## Setting the volume per atom of Al5CoRh4 (P4/m) by varying the pressure

Which pressure gives Al5CoRh4 (P4/m) a volume per atom of 12.52 Å³, within 0.05 Å³? We address this with PBEsol calculations in Quantum ESPRESSO. Calculations are available only at 0, 5, 10 and 20 GPa.

The first run, at 0 GPa, gives 12.77 Å³. The current result is too high. It is known that pressure lowers the volume per atom. This points to 10 GPa, which yields 12.23 Å³. We draw a straight line through the last two results. It reaches the target at about 4.6 GPa. At 5 GPa, the nearest option, we obtain 12.49 Å³. It matches 12.52 Å³ within the tolerance. The search ends after three runs.